**In search of the right thickness of a film with (001) faces: the mean nearest-neighbour distance of ZrC (rock salt)**

My question here is simple: what thickness of a film with (001) faces brings the mean nearest-neighbour distance of ZrC (rock salt) to 2.3079 Å, give or take 0.0003 Å? To find out, I ran r2SCAN calculations in VASP 6.6.1. Only the following settings could be computed: 7, 9.3, 11.7 and 14 Å.

I began with 9.3 Å, which gives 2.2995 Å. Too low, but a single run does not show which way the value moves. A second run at 11.7 Å gives 2.3079 Å. This is within the tolerance, so the search is over.